**Target effective hole mass among crystals of space group P6_3/mmc**

Search over 12 crystals of space group P6_3/mmc for an effective hole mass of 1.2 mₑ within 0.1 mₑ. Method: r2SCAN in VASP 6.6.1, one candidate per run.

From earlier calculations, the candidates have the following band gaps.

```
candidate,band gap (eV)
CsMgI3,3.719
Mg4ScAlO7,4.223
SrHfO3,4.277
Ba3SrTa2O9,4.439
GaCuS2,0.778
Li3P,1.058
YGaO3,3.224
AlBiO3,1.754
AlInO3,3.014
Ba3Nb2PbO9,3.067
Ba3CaTa2O9,4.171
ScN,0.812
```

In earlier results for crystals of space group P6_3/mmc, band gaps and effective hole masses mostly rise together, a larger band gap going with a larger effective hole mass. This guides the choice.

GaCuS2 comes first and yields 0.6 mₑ. Below the target, so a larger band gap is needed: AlBiO3, at 1.754 eV, gives 1.2 mₑ. The result meets 1.2 mₑ within the tolerance, and this crystal is the one looked for.